Which of 8 crystals that contain titanium has a formation energy of −2.2053 eV/atom, within 0.0800 eV/atom? To answer this, PBE calculations are run in VASP 6.6.1 on one candidate after another.

The following table gives the mean atomic mass of each candidate, which is known beforehand.

| candidate | mean atomic mass (u) |
|---|---|
| Ti4Co3Ni (Im-3m) | 53.4 |
| TiFe2Pd (P4mm) | 66.5 |
| Li2TiMoO6 (P4/mmm) | 25.4 |
| TiW5N6 (P-31m) | 87.6 |
| Ti3GeS4O (P-6m2) | 40.1 |
| Ti4CoSi (P4/mcc) | 46.4 |
| TiWSi2 (P-6m2) | 72.0 |
| HfTi2VO8 (P2) | 37.8 |

The choice was guided by a trend seen in earlier results for crystals that contain titanium, namely that a higher mean atomic mass mostly comes with a higher formation energy.

The first calculation is made for Ti3GeS4O and gives −0.9306 eV/atom. This is too high, so a crystal with a lower mean atomic mass is tried next: Li2TiMoO6, whose mean atomic mass is 25.4 u. It gives −2.2578 eV/atom. This crystal is therefore the one that was sought, found after two runs.